For Li2TaNbO6 (P4/m), which pressure gives a mean nearest-neighbour distance of 2.052 Å? Within 0.004 Å is close enough. Calculations with PBE in VASP 6.6.1 will tell. Bear in mind that the runs are limited to 0, 5, 10 and 20 GPa.

We start at 0 GPa. The result is 2.064 Å. So far the value is too high. Since pressure usually brings the atoms closer together, the search moves to 10 GPa. The result is 2.027 Å.

From the last two runs, a linear estimate gives roughly 3.2 GPa. The closest setting we can use is 5 GPa. There the value is 2.044 Å. Settings 0 GPa and 5 GPa sit next to each other. Their results lie either side of 2.052 Å. Neither falls within the tolerance. The best available is 5 GPa, at 2.044 Å. Drawing a line between the two results gives about 3.0 GPa.